At what biaxial strain in the (11-20) plane does the minimum direct gap of Al3GaO6 (R3) come to 4.886 eV, to within 0.020 eV? I looked for it with PBEsol, run in Quantum ESPRESSO. The settings available to me are -1.5, -0.75, 0, +0.75 and +1.5 %, and nothing in between.

Starting at +0.75 %, I got 4.725 eV. This is too low. I needed a second point to see the direction. At +1.5 % I get 4.573 eV. A straight line through the last two runs reaches the target at about -0.04 %. The nearest available setting is 0 %, which gives 4.873 eV. That result meets the target within the tolerance. No further runs are needed.